We had 12 crystals that contain selenium and wanted one with a band gap of 0.428 eV, give or take 0.040 eV. Each candidate took its own PBE calculation in ABINIT 10.8.3, one after the other.

Earlier calculations had already given us the formation energy of all the candidates. They are listed here.

```
candidate	structure	formation energy (eV/atom)
HgPb3Se4	R-3m	-0.4333
MgHgTeSe	R3m	-0.6239
ZnHgTeSe	Pmm2	-0.3555
CdHgTeSe	R3m	-0.3587
CdHgTeSe	Pmm2	-0.3503
Mg2Cd6Se5S3	Cm	-0.7991
Sr2PtSeO6	I4/m	-1.4590
Mg2Cd2TeSe3	Cm	-0.8596
Li4SeS	R-3m	-1.3077
V4AlSe8	F-43m	-0.7768
Zn4TeSe3	P-43m	-0.6309
Pb5Te3SeS	I4mm	-0.4391
```

Earlier work on crystals that contain selenium had shown that a higher formation energy mostly meant a smaller band gap, so we chose accordingly.

The first candidate was Zn4TeSe3, and its band gap came out as 0.949 eV.

With the result above the target, we chose HgPb3Se4, which had a higher formation energy at −0.4333 eV/atom, and got 0.404 eV.

So this crystal was the one, and the search ended.